Searching among crystals of two elements for a chosen band gap

Which of these 9 crystals of two elements has a band gap of 6.640 eV, within 0.200 eV? To find out, we calculate the band gap candidate by candidate, with mBJ in VASP. The crystal structures were not relaxed with the same method. That step had already been done with PBEsol.

Below, the candidates are listed with their mean atomic mass, which we know beforehand.

| candidate | structure | mean atomic mass (u) |
|---|---|---|
| NaH | rock salt | 12.00 |
| BaSe | rock salt | 108.15 |
| Si3Ge5 | Cm | 55.93 |
| SiSe2 | I-42d | 62.01 |
| InN | zinc blende | 64.41 |
| BaTe | rock salt | 132.47 |
| Sc2O3 | R-3c | 27.58 |
| Ga2O3 | P-3m1 | 37.49 |
| NaCl | rock salt | 29.22 |

Among crystals of two elements, a higher mean atomic mass has mostly gone together with a smaller band gap in earlier results. This helps us decide which candidate to try next. Our starting candidate is BaSe. Its band gap turns out to be 2.865 eV. The result is below the target. We therefore choose a candidate with a lower mean atomic mass, namely Si3Ge5 at 55.93 u, and obtain 1.110 eV. The result for Si3Ge5 moved away from the target, against the rule of thumb, so the mean atomic mass is not all that counts. We continue the search. We are below the target, and a crystal with a lower mean atomic mass comes next: NaH, at 12.00 u. Its result is 6.718 eV. Since this falls within the tolerance, this crystal is the answer, found after three runs.